### Finding the biaxial strain in the (001) plane that gives Ga2PN (P4/mmm) a chosen density of states near the Fermi level

We want the biaxial strain in the (001) plane that brings the density of states near the Fermi level of Ga2PN (P4/mmm) to 0.426 states/eV per atom, to within 0.006 states/eV per atom. Calculations with r2SCAN in VASP are used to find it. The workflow can run calculations only at -2.4, -1.2, 0, +1.2 and +2.4 %.

The first run, at 0 %, gives 0.397 states/eV per atom. The result lies below the target. A second run at +2.4 % is needed to find the direction, and it gives 0.455 states/eV per atom. The linear estimate from the last two runs is about +1.2 %, so the next run is at +1.2 %, the nearest available setting. It gives 0.425 states/eV per atom. Since this is close enough to 0.426 states/eV per atom, within the tolerance, no further runs are needed. The search took three runs in total.